We search 13 crystals that contain zinc for one with a band gap of 2.0 eV, within 0.1 eV. One candidate at a time is calculated with HISS in the unnamed code. The following table gives the mean nearest-neighbour distance of the candidates, taken from earlier calculations.

| candidate | mean nearest-neighbour distance (Å) |
|---|---|
| Mg2ZnNiO4 (Pm) | 1.96 |
| TiZnO3 (R3c) | 1.88 |
| ScZnCuSe3 (Cm) | 2.46 |
| Y3Zn2Au (P4/mmm) | 3.09 |
| MgZn7Si4 (P-43m) | 2.55 |
| ZnS (rock salt) | 2.53 |
| ZnAlCuSe3 (Cm) | 2.39 |
| Mg4ZnNi3O8 (P-6m2) | 2.00 |
| ZnCd3Se4 (P3m1) | 2.57 |
| ZnCd3S4 (P3m1) | 2.46 |
| ZnCd3Te4 (P3m1) | 2.76 |
| Zn3In3AsP2Te3 (Cm) | 2.48 |
| Zn2AlAgTe4 (I-42m) | 2.65 |

Earlier results for crystals that contain zinc show that those with a larger mean nearest-neighbour distance mostly have a smaller band gap. This rule guides the choice of the next candidate.

1. Candidate 1 is Y3Zn2Au, with a calculated band gap of 0.0 eV.
2. This is too low, so the next candidate should have a smaller mean nearest-neighbour distance. We take Zn2AlAgTe4, whose mean nearest-neighbour distance is 2.65 Å. It gives 2.4 eV.
3. Linear estimate: a mean nearest-neighbour distance of about 2.72 Å. Nearest candidate left: ZnCd3Te4, with 2.76 Å. Result: 2.0 eV.

This matches the target of 2.0 eV within the tolerance, so this crystal is the one we are looking for.